**Search over pressure for the lattice parameter c of SiC (P6_3mc)**

For SiC (P6_3mc), the pressure is sought at which the lattice parameter c equals 10.067 Å to within 0.004 Å. The runs are done with PBE in VASP 6.6.1. The available settings are limited to 0, 2, 4 and 6 GPa.

Starting at 2 GPa gives a value of 10.095 Å. It is known that pressure usually shortens the lattice parameters. The value so far being too high, 6 GPa was chosen next and gave 10.036 Å.

A linear estimate points to roughly 3.9 GPa, so the next run is at the nearest setting, 4 GPa. It gives 10.065 Å. At 4 GPa, the value 10.065 Å lies within the tolerance, and the search ends after three runs.